### Target mean nearest-neighbour distance for HfMoO5 (C2/m): search over strain along [100] under uniaxial stress

Task: find the strain along [100] under uniaxial stress at which the mean nearest-neighbour distance of HfMoO5 (C2/m) reaches 1.876 Å, within 0.001 Å. Each run calculates the mean nearest-neighbour distance with PBEsol in VASP. Each run must use one of the following settings: -2.4, -1.6, -0.8 and 0 %.

The first run, at −2.4 %, gives 1.864 Å. It is known that stretching a crystal usually moves its atoms apart. As the value so far is too low, −0.8 % is chosen next and yields 1.873 Å. Drawing a straight line through the last two runs puts the target at about −0.27 %. The run at 0 %, nearest to it, gives 1.875 Å. That is close enough to 1.876 Å, and no further runs are made.